I want the maximum zone-centre phonon frequency without LO shift of SnS2 (CdI2 type) to come to 329 cm⁻¹, within 1 cm⁻¹, and I search for the biaxial strain in the (0001) plane that achieves this with PET-OMat-S+D3(BJ) calculations in UPET. You can choose among -1, -0.5, 0, +0.5 and +1 %, since these are the settings at which runs can be done.

I begin with 0 %, which yields 337 cm⁻¹.

Since the result is too high and one run shows no direction, I add a run at +1 %. It gives 329 cm⁻¹.

That is close enough to 329 cm⁻¹, and the search ends.